Using revPBE+D3(BJ) in SIESTA, I searched 10 crystals of space group R3m for a minimum optical phonon frequency of 144 cm⁻¹, within 4 cm⁻¹, one calculation at a time. The table below lists the volume per atom for every candidate, taken from earlier calculations.

```
candidate  volume per atom (Å³)
SrMgTeSe                 27.466
MgSnN2                   14.332
ZnSiN2                   10.424
GaInAs2                  26.012
CaMgTeSe                 25.154
GaInN2                   13.781
Ga2TeSe                  27.485
GaInSb2                  32.063
GaInP2                   22.881
MgGeN2                   12.150
```

For crystals of space group R3m, earlier results show a clear tendency: a larger volume per atom mostly comes with a lower minimum optical phonon frequency. I let this guide the choice.

First up is GaInN2, with a minimum optical phonon frequency of 96 cm⁻¹.

The value is too low, so the next candidate has a smaller volume per atom: ZnSiN2, at 10.424 Å³, giving 158 cm⁻¹.

A straight line through the last two results puts the target at a volume per atom of about 11.182 Å³. Of the remaining candidates, MgGeN2 comes nearest (12.150 Å³), and it gives 144 cm⁻¹.

So this is the crystal the search was meant to find.